For ZnGeAs2 (I-42d), we look for the biaxial strain in the (001) plane at which the mean nearest-neighbour distance comes to 2.5109 Å, allowing a deviation of 0.0010 Å. Each run uses SevenNet-l3i5 in SevenNet. Calculations are available only at the following settings: 0, +1.5, +3 and +4.5 %.

The first run, at +3 %, gives 2.5017 Å. Recall that stretching a crystal usually moves its atoms apart. The value so far being too low, the next run takes +4.5 %, and the result is 2.5116 Å. That value lies close enough to the target of 2.5109 Å, and the search stops after two runs. For exactly 2.5109 Å, interpolation between the runs gives about +4.39 %.